Which of the crystals of space group Im-3m has the wanted density of states near the Fermi level

The question is which of 8 crystals of space group Im-3m reaches a density of states near the Fermi level of 0.6 states/eV per atom within 0.1 states/eV per atom. Each candidate gets its own PBE calculation in CP2K.

I list the volume per atom of each candidate here, as known from earlier calculations.

```
candidate,volume per atom (Å³)
Li4Pt,19.72
Ta4Al3Ru,16.43
Ag4Pt,23.05
Hg4Pt,26.01
Ti3AlNi4,13.30
Ti3AlRh4,14.69
TeS3,21.30
Sc4Al3Ru,18.55
```

The choice is guided by earlier results for crystals of space group Im-3m, where a larger volume per atom has mostly come with a lower density of states near the Fermi level.

1. Starting with Hg4Pt, I obtain a density of states near the Fermi level of 0.2 states/eV per atom.
2. That is too low, so I take a crystal with a smaller volume per atom: TeS3, with 21.30 Å³. It gives 0.6 states/eV per atom.

This crystal meets the target within the tolerance, and I stopped after two runs.